**Screening crystals that contain gallium for a target formation energy**

Which of 10 crystals that contain gallium has a formation energy of -0.3539 eV/atom, within 0.0200 eV/atom? The formation energy is calculated with LDA in SIESTA 5.4.2, one candidate at a time.

Listed below is the mean nearest-neighbour distance for each candidate, taken from earlier calculations.

| candidate | mean nearest-neighbour distance (Å) |
|---|---|
| Ga2Au2TeS3 (C2) | 2.36 |
| GaInBiAs (R3m) | 2.56 |
| GaTe (C2/m) | 2.53 |
| Ga7As5P2 (R3m) | 2.40 |
| AlGaCu2S4 (I-4) | 2.26 |
| Ga2In4As3P3 (Cm) | 2.47 |
| AlGaSbAs (I2_12_12_1) | 2.50 |
| AlGaSe3 (R-3) | 2.51 |
| Zn4GaCuO6 (P2/m) | 2.03 |
| Al2Ga4Se3S3 (Cm) | 2.36 |

Among crystals that contain gallium, earlier results show that a larger mean nearest-neighbour distance mostly goes with a higher formation energy, and the choice follows this.

Starting with AlGaCu2S4 gives -0.8046 eV/atom.

Below target, so the search moves to a larger mean nearest-neighbour distance: Ga7As5P2 at 2.40 Å gives -0.3443 eV/atom.

This crystal is the one sought, matching -0.3539 eV/atom. The search ends after two runs.